### Determination of the biaxial strain in the (10-10) plane that gives ZnCd3SeS3 (R3m) a specified volume per atom

The question considered here is the biaxial strain in the (10-10) plane at which ZnCd3SeS3 (R3m) attains a volume per atom of 25.01 Å³, with a tolerance of 0.04 Å³. Calculations with Stillinger-Weber, carried out in LAMMPS, are used to answer it. Calculations are available only at 0, +0.8, +1.6 and +2.4 %.

A first calculation at 0 % yields 24.26 Å³. So far the result is too low. It is known that stretching a crystal usually gives it more volume. The search therefore moves to +1.6 %, and the result there is 24.77 Å³. A linear estimate from the last two runs places the target at about +2.35 %. The run is made at +2.4 %, the nearest available setting, and gives 25.03 Å³. This result, 25.03 Å³ at +2.4 %, lies within the tolerance, and the search is concluded after three runs.